Data for crystals that contain tin: locating a given maximum zone-centre phonon frequency without LO shift

Calculations with LDA in CP2K 2026.2 are used to find, among 12 crystals that contain tin, one whose maximum zone-centre phonon frequency without LO shift is 379.66 cm⁻¹ within 10.00 cm⁻¹. Candidates are taken one at a time.

The mean atomic mass of each candidate is already known and is listed below.

| candidate | mean atomic mass (u) |
|---|---|
| GeSn2C2 (Imm2) | 66.81 |
| SnSb (P6/mmm) | 120.23 |
| GeSnSe2 (Pm) | 87.32 |
| NiSnSb (half-Heusler) | 99.72 |
| Si5Ge3Sn2 (R3m) | 59.57 |
| SiGeSn2 (P-4m2) | 84.53 |
| Ni3Sn2Bi2 (Cm) | 118.78 |
| Si2Ge3Sn (Imm2) | 65.46 |
| Sn3P4 (P6_3/m) | 68.58 |
| SnPbSeS (Pmm2) | 109.24 |
| Si7Sn (R3) | 39.41 |
| Cd3SnBr8 (P-6m2) | 91.26 |

Among crystals that contain tin, a higher mean atomic mass has mostly gone with a lower maximum zone-centre phonon frequency without LO shift in earlier results, and the choice of candidates is guided by this. For GeSnSe2, the first candidate, the maximum zone-centre phonon frequency without LO shift comes out at 142.37 cm⁻¹. Since the result falls short of the target, Si2Ge3Sn is chosen next for its lower mean atomic mass of 65.46 u. Its value is 406.01 cm⁻¹. The last two results, taken on a straight line, point to a mean atomic mass of about 67.64 u. Of those still untried, GeSn2C2 (66.81 u) lies closest, and it gives 841.11 cm⁻¹. With GeSn2C2 the result moves the wrong way, so the mean atomic mass is only a rough guide. The search continues from here. Since the result exceeds the target, SiGeSn2 is chosen next for its higher mean atomic mass of 84.53 u. Its value is 349.26 cm⁻¹. This is too low, so the next candidate has a lower mean atomic mass: Sn3P4, with 68.58 u. It gives 379.24 cm⁻¹. Being within the tolerance, this crystal satisfies the search, and no further candidates are examined.